For MgRu6As2P2 (Amm2), the biaxial strain in the (001) plane is changed until the mean nearest-neighbour distance is 2.4305 Å, within 0.0007 Å. All runs are done with PET-MAD-S 1.6 in UPET. Only the values -1, 0, +1 and +2 % can be sampled in the calculations.

The search begins at 0 %, which gives 2.4235 Å.

The last value was too low. It is known that stretching a crystal usually moves its atoms apart. This points to +2 % as the next setting. The run gave 2.4305 Å. At +2 %, the value is 2.4305 Å. This meets the target of 2.4305 Å. The search took two runs.